In this example we had 12 crystals that contain tellurium and wanted to find one with an effective hole mass of 1.145 mₑ, within 0.060 mₑ. We calculated the effective hole mass with r2SCAN+rVV10 in VASP, one candidate at a time. The structures used here came from an earlier relaxation with rev-vdW-DF2.

Earlier calculations had given us the minimum direct gap for each candidate. The table below lists them.

| candidate | structure | minimum direct gap (eV) |
|---|---|---|
| Mo2TeSe3 | P3m1 | 1.098 |
| Sn2BiSb3Te8 | Pm | 0.298 |
| SnBiSbTe4 | P2_1/m | 0.386 |
| CdPbTe2 | P-3m1 | 0.400 |
| Y2Ge2Te5 | P-3m1 | 0.981 |
| Ge2BiAsTe5 | P3m1 | 0.355 |
| Ge2Bi2Te4S | R3m | 0.965 |
| SnBiSbTe4 | R3m | 0.396 |
| Ge2Sb2Te4S | R3m | 0.534 |
| ScGeBiTe4 | R3m | 0.831 |
| FeTe2C2N2 | C2/m | 1.270 |
| MoTeSe | P-6m2 | 0.607 |

Our choice was guided by earlier results for crystals that contain tellurium. In those, a larger minimum direct gap had mostly come with a larger effective hole mass.

1. As the first candidate we took FeTe2C2N2. The result was 2.070 mₑ.
2. This was too high, so next we chose a crystal with a smaller minimum direct gap: ScGeBiTe4, whose minimum direct gap is 0.831 eV. It gave 0.200 mₑ.
3. Using a linear estimate from the last two results, we expected the target at a minimum direct gap of about 1.053 eV. Among the remaining candidates, Mo2TeSe3 was nearest, at 1.098 eV. It gave 1.161 mₑ.

The value lay within the tolerance, so this crystal was the one, and the search was complete after three runs.